We look for the biaxial strain in the (0001) plane that brings the mean nearest-neighbour distance of AlBAs2 (R3m) to 2.2160 Å, with a tolerance of 0.0009 Å, using MACE-MPA-0 calculations in MACE 0.3.16. Calculations can only be run at the following settings: -0.8, 0, +0.8 and +1.6 %.

We start at 0 %, which gives 2.2041 Å. The current value is too low, and stretching a crystal usually moves its atoms apart. This points towards +0.8 %, where the result is 2.2100 Å. A straight line through the last two runs reaches the target at about +1.61 %. The nearest available setting is +1.6 %, which gives 2.2159 Å. The target of 2.2160 Å is met within the tolerance, and the search ends here.